Calculations with LDA in CP2K 2026.2 are used to find at which biaxial strain in the (110) plane the band gap of SiC (zinc blende) equals 1.045 eV, within 0.020 eV. Calculations are available only at 0, +1.5, +3 and +4.5 %.

At +1.5 %, the first calculation gives 1.237 eV.

As the value exceeds the target and the direction is not yet known, the next run is at 0 %. It gives 1.356 eV.

By a linear estimate from the last two runs, the target lies at about +3.9 %. The closest setting that can be used is +4.5 %, and it gives 1.043 eV.

That is close enough to the target of 1.045 eV, and the search stops here.